We have 12 crystals of two elements and want the one whose band gap is 6.66 eV, within 0.30 eV. Each candidate gets its own DSH calculation in VASP, one after another. All crystal structures had been relaxed with HSE06 before these calculations were run.

We already know the mean atomic mass of all the candidates:

```
candidate           mean atomic mass (u)
SiC (zinc blende)                  20.05
SiO2 (C222_1)                      20.03
MgTe (P4_2/mnm)                    75.95
In2O3 (R-3c)                       55.53
SiC (P3m1)                         20.05
AlSb (zinc blende)                 74.37
CdTe (wurtzite)                   120.00
SiO2 (P6_3/mmc)                    20.03
MgS (P4_2/mnm)                     28.18
ZrO2 (P4_2/nmc)                    41.07
MgSe (P4_2/mnm)                    51.64
ZnS (P6_3mc)                       48.72
```

So, going by earlier results for crystals of two elements, a higher mean atomic mass mostly means a smaller band gap, and that is how the candidate is chosen.

1. The first candidate is MgTe, with a band gap of 3.79 eV.
2. We're below the target, so we pick ZnS, whose mean atomic mass of 48.72 u is lower. That gives 3.83 eV.
3. Since that is too low, SiO2 (P6_3/mmc), with a lower mean atomic mass of 20.03 u, is next. Result: 10.56 eV.
4. Following a straight line through the last two results lands at a mean atomic mass near 36.66 u. ZrO2, at 41.07 u, is the nearest remaining match, and it gives 6.57 eV.

With that result, close to 6.66 eV, this crystal is the one the search was looking for.